## Tuning the density of AlGaIn2O6 (Cm) by strain along [010] under uniaxial stress

The study seeks the strain along [010] under uniaxial stress at which AlGaIn2O6 (Cm) has a density of 6.016 g/cm³, within 0.004 g/cm³. We run PBEsol in VASP 6.6.1 to find it. Runs are available at -3, -2, -1 and 0 % and at no other setting.

A first calculation at -3 % gives 6.107 g/cm³. It is known that stretching a crystal usually lowers its density. As the present result is too high, the search continues with -2 % and finds 6.076 g/cm³.

A straight line through the two latest points meets the target near -0.1 %. At 0 %, the closest available setting, we obtain 6.018 g/cm³. The result lies within the tolerance, which ends the search after three runs.